What strain along [0001] under uniaxial stress gives Co4RuSi10 (R-3m) the mean nearest-neighbour distance we want?

The aim is to find the strain along [0001] under uniaxial stress that gives Co4RuSi10 (R-3m) a mean nearest-neighbour distance of 2.315 Å, within 0.001 Å. This is worked out with a series of calculations using PBE in VASP. The choice is limited to the settings that can actually be calculated, namely -3, -1.5, 0, +1.5 and +3 %.

A first calculation at 0 % yields 2.313 Å. With the current value too low, we can use a simple physical fact. Stretching a crystal usually moves its atoms apart. Following this, the search moves to +3 % and obtains 2.324 Å.

With the target caught between 0 % and +3 %, +1.5 % is the natural next step. It gives 2.318 Å. The search ends without a match. Settings 0 % and +1.5 % sit next to each other and bracket the target of 2.315 Å, but both results miss it by more than the tolerance. Of the two, 0 % comes closer, with 2.313 Å. Drawing a straight line between them puts the target at roughly +0.6 %.